**A crystal with the wanted effective electron mass among crystals that contain silicon**

Using GPAW 26.7.0 with GLLB-SC, candidates among 13 crystals that contain silicon are calculated one by one until one has an effective electron mass of 0.42 mₑ, within 0.02 mₑ. Relaxation of the structures was done separately, with HSE06, before the runs listed here.

From previous calculations, the minimum direct gap of each candidate is listed below.

| candidate | structure | minimum direct gap (eV) |
|---|---|---|
| Si3GeC2 | Cmc2_1 | 2.280 |
| Si3Ge3N8 | R3 | 5.074 |
| Cd2SiSnP4 | I-4 | 2.175 |
| Cd4SiGeO8 | P2/m | 2.433 |
| Mg2SiSnAs4 | I-4 | 2.177 |
| SiSnPb2P4 | I-4 | 0.780 |
| Si3N4 | P31c | 7.688 |
| SiO2 | I-42d | 10.298 |
| Si3Ge3N8 | C2 | 4.985 |
| Ca2SiO4 | I4/mmm | 8.725 |
| Hf3Si3N8 | C2 | 3.672 |
| SiGeO4 | I-4 | 8.559 |
| SiGe | P-6m2 | 1.093 |

Among crystals that contain silicon, a larger minimum direct gap mostly goes with a larger effective electron mass, according to earlier results. The choice follows this.

Beginning with SiSnPb2P4 gives 0.34 mₑ. To bring the value up, Cd2SiSnP4 is chosen (minimum direct gap 2.175 eV, larger). Result: 0.14 mₑ. For Cd2SiSnP4 the value went the wrong way. The minimum direct gap alone does not decide the outcome. To bring the value up, Si3N4 is chosen (minimum direct gap 7.688 eV, larger). Result: 0.43 mₑ. This is the crystal that was looked for, so the search stops here.